Selecting one of the cadmium-doped crystals by its change in volume per atom

The target is a change in volume per atom of 2.081 % with a tolerance of 0.100 %, among 15 cadmium-doped crystals. Calculations use PET-OMat-S in UPET, one candidate at a time.

The distance to the site's neighbours of every candidate is known from earlier calculations and listed below.

| candidate | crystal structure | defect | mean distance to neighbours (Å) |
|---|---|---|---|
| ZnAl2O4 | spinel | Cd-doped, cell of 56 atoms | 2.1084 |
| Al6Ag | R-3 | Cd-doped, cell of 28 atoms | 2.9256 |
| Al2AsP | P3m1 | Cd-doped, cell of 48 atoms | 2.5608 |
| GaInSb2 | P3m1 | Cd-doped, cell of 36 atoms | 2.8047 |
| NaLi2AgS2 | P-4m2 | Cd-doped, cell of 24 atoms | 2.7662 |
| LuAl7Au3 | R-3c | Cd-doped, cell of 44 atoms | 2.6980 |
| AlCuO2 | R-3m | Cd-doped, cell of 28 atoms | 2.2275 |
| ZnSnO3 | R-3 | Cd-doped, cell of 40 atoms | 2.3191 |
| GaFe3O6 | R3 | Cd-doped, cell of 40 atoms | 2.2727 |
| Y2ScGaN4 | R3m | Cd-doped, cell of 32 atoms | 2.3901 |
| ZnGa2O4 | spinel | Cd-doped, cell of 28 atoms | 2.2292 |
| AlIn3As4 | P-43m | Cd-doped, cell of 32 atoms | 2.6595 |
| Mg2ZnAg | Heusler | Cd-doped, cell of 32 atoms | 2.9358 |
| Au2P3 | C2/m | Cd-doped, cell of 30 atoms | 2.5146 |
| Sc2InN3 | P-3m1 | Cd-doped, cell of 36 atoms | 2.4018 |

Earlier calculations on cadmium-doped crystals show distances to the site's neighbours and changes in volume per atom mostly moving in opposite directions: a larger distance to the site's neighbours tends to come with a smaller change in volume per atom. The search relies on this.

For Cd-doped ZnGa2O4, the first candidate, the calculated change in volume per atom is 3.223 %. The result lies above the target. A crystal with a larger distance to the site's neighbours comes next, Cd-doped Sc2InN3 (2.4018 Å), and gives 1.011 %. A straight line through the two latest results reaches the target at a distance to the site's neighbours near 2.3183 Å. Cd-doped ZnSnO3 has the closest distance to the site's neighbours of the remaining crystals, 2.3191 Å, and yields 1.820 %. Drawing a straight line through the last two points gives a distance to the site's neighbours of about 2.2924 Å for the target. Cd-doped GaFe3O6, with 2.2727 Å, is the nearest remaining candidate and gives 2.076 %. This crystal is the one that was looked for, so the search ends after four runs.